The aim is to find the thickness of a hydrogen-capped film with (110) faces at which the electron affinity of SiC (zinc blende) reaches 3.1 eV, to within 0.1 eV. This is determined from calculations with PBE in Quantum ESPRESSO 7.5. The settings open to calculation are limited to 4.6, 9.3, 13.9 and 18.6 Å.

Starting at 18.6 Å, the result is 3.5 eV. With the first result too high at an end of the range, only one side of the settings was left to try. Setting 9.3 Å came next and yielded 3.1 eV. The result is within the tolerance, and no further runs are needed.